Sought: the pressure at which ZrNb2N3 (P-3m1) has a lattice parameter a of 3.178 Å, within 0.002 Å. Calculated with PET-MAD-S 1.6 in UPET 0.3.1. Runs are possible only at the following settings: 0, 2, 4, 6 and 8 GPa.

First run at 0 GPa: 3.219 Å.
The value so far is too high. Since pressure usually shortens the lattice parameters, the next run uses 4 GPa, which gives 3.198 Å.
The last two runs, joined by a straight line, put the target at about 7.8 GPa. The run at 8 GPa, nearest available, gives 3.179 Å.
The result is within the tolerance, and the search stops.